# Ti2SiSnO8 (Pmmm): finding the pressure that gives a target band gap

At which pressure does the band gap of Ti2SiSnO8 (Pmmm) come to 1.791 eV, within 0.004 eV? We answered this with r2SCAN calculations in GPAW. Only 0, 4, 8 and 16 GPa are available as settings for the runs.

A first calculation at 0 GPa yields 1.752 eV. Since the first run used an extreme setting and came out too low, the search could only continue in one direction. 4 GPa was next and gave 1.770 eV. From a straight line through the last two results, the target lies at about 8.7 GPa. At 8 GPa, the closest setting, the value is 1.791 eV. The result is close enough to 1.791 eV, so no further runs were needed.